Finding the thickness of a hydrogen-capped film with (001) faces that gives Si (diamond) the wanted ionisation energy

I looked for the thickness of a hydrogen-capped film with (001) faces at which Si (diamond) has an ionisation energy of 5.046 eV, allowing 0.020 eV either way, using PBEsol in Quantum ESPRESSO. The calculations can only be carried out at 5.4, 6.8, 8.2 and 9.5 Å, so the answer is limited to these settings.

A first run at 5.4 Å gave a value of 5.368 eV. With the extreme setting of the first run giving too high a result, every remaining candidate lay on a single side of it. Of these, 6.8 Å was tried next, and the calculation returned 5.242 eV. The direction was right, though the step was too small. A run further on, at 9.5 Å, gave 5.057 eV. The target is therefore reached at 9.5 Å, where the value is 5.057 eV. This required three runs.